Matching a required maximum gap near the Fermi level within a set of point defects in crystals that contain aluminium

Among 14 point defects in crystals that contain aluminium, we look for one whose maximum gap near the Fermi level is 5.410 eV, to within 0.100 eV. Each candidate is calculated in turn with r2SCAN, using VASP.

Previous calculations provide the distance to the site's neighbours for all candidates. They are shown in the table that follows.

| candidate | crystal structure | defect | mean distance to neighbours (Å) |
|---|---|---|---|
| YAlAsP | Pmm2 | 10% Si | 2.35 |
| AlInSbP | P3m1 | Zn-doped, cell of 36 atoms | 2.55 |
| AlCuTeS | I2_12_12_1 | Cd-doped, cell of 32 atoms | 2.65 |
| Al2AsP | P-4m2 | 12.5% Te | 2.69 |
| Al2In3As5 | Imm2 | Pb-doped, cell of 30 atoms | 2.78 |
| Al2SiO5 | Pnma | F-doped, cell of 32 atoms | 1.76 |
| AlGaIn2N4 | I-4 | 12.5% Cd | 2.24 |
| AlCuO2 | P6_3/mmc | 25% Pb | 2.31 |
| AlGa2InSb4 | Pmm2 | 25% Ge | 2.58 |
| CaTaAlO5 | C2/c | Hg-doped, cell of 32 atoms | 2.14 |
| Ga3AlN4 | P-43m | Pb-doped, cell of 32 atoms | 2.25 |
| Al3In2Sb2As3 | R3m | Te-doped, cell of 30 atoms | 2.83 |
| Ga3AlAs4 | Pmm2 | Ge-doped, cell of 32 atoms | 2.52 |
| Sc2AlInN4 | Pmm2 | Sn-doped, cell of 32 atoms | 2.24 |

Earlier results for point defects in crystals that contain aluminium show that those with a larger distance to the site's neighbours mostly have a smaller maximum gap near the Fermi level. This guides the choice of the next candidate.

For Hg-doped CaTaAlO5, the first candidate, the calculation gives a maximum gap near the Fermi level of 3.109 eV. Too low. Following the rule of thumb, we choose F-doped Al2SiO5, whose distance to the site's neighbours of 1.76 Å is smaller, and find 5.443 eV. The calculation for F-doped Al2SiO5 gives 5.443 eV, which meets the target. In all, two runs were needed.